Picking one of the crystals of four elements by its volume per atom

The question here is which of 13 crystals of four elements has a volume per atom of 17.6 Å³, within 0.3 Å³, where the volume per atom is calculated with PBE+U in VASP one candidate at a time.

The mean atomic mass is already known for every candidate and is listed below.

```
candidate	mean atomic mass (u)
Li4Mn3BiO8 (R-3m)	33.1
Na3NiAgO3 (Cc)	35.4
Sr5Ni2BiO10 (I4/mmm)	51.4
Sr3CrFeO6 (R-3c)	42.4
Rb3CoNi2F9 (P6_3/mmc)	40.2
Cs2MnCo2O4 (Cc)	55.8
VZnTlO4 (P2_1)	55.0
BaCoP2O7 (P-1)	33.7
FeAgGe2O6 (C222)	40.5
CsKCrF5 (Cmcm)	39.9
CsMnPtF5 (Imma)	59.7
Mn2CdP2O10 (Fddd)	29.6
NaLiCrO3 (P1)	21.7
```

Among crystals of four elements, a higher mean atomic mass has mostly gone together with a larger volume per atom in earlier results. We use this to choose the next candidate.

Starting with FeAgGe2O6, the volume per atom is 17.1 Å³. Because the result is too low, we choose Sr3CrFeO6 next, whose mean atomic mass of 42.4 u is higher. Its value is 13.7 Å³. For Sr3CrFeO6 the result went away from the target despite its mean atomic mass, a reminder that the rule of thumb is only rough. The search continues. Because the result is too low, we choose Cs2MnCo2O4 next, whose mean atomic mass of 55.8 u is higher. Its value is 17.7 Å³. With this result the search is complete, as this crystal is the one we set out to find.